Finding a target effective electron mass among crystals that contain boron

We search 11 crystals that contain boron for an effective electron mass of 0.311 mₑ within 0.020 mₑ, running rev-vdW-DF2 in VASP on one candidate after another. The table below lists the minimum direct gap of each candidate from earlier calculations.

| candidate | structure | minimum direct gap (eV) |
|---|---|---|
| InBN2 | P-62m | 1.3 |
| Y2GaBN4 | Pmm2 | 0.4 |
| BN | R3m | 4.7 |
| ScGa2BN4 | P3m1 | 2.3 |
| B2O3 | R-3c | 5.0 |
| Al2B3PN4 | Cm | 1.2 |
| AlGaBN3 | Cmcm | 2.4 |
| Ga2B2AsN3 | P-6m2 | 0.7 |
| B3SbN2 | P31m | 1.7 |
| GaBAsP | R3m | 1.1 |
| InB7N8 | Cmm2 | 2.7 |

For crystals that contain boron, earlier results link a larger minimum direct gap to a larger effective electron mass in most cases, and the search follows this trend.

Starting with InBN2, we obtain 0.272 mₑ.

Too low. The next choice is B3SbN2, with a larger minimum direct gap of 1.7 eV, and it returns 0.306 mₑ.

This crystal fits the target of 0.311 mₑ, and the search stops here.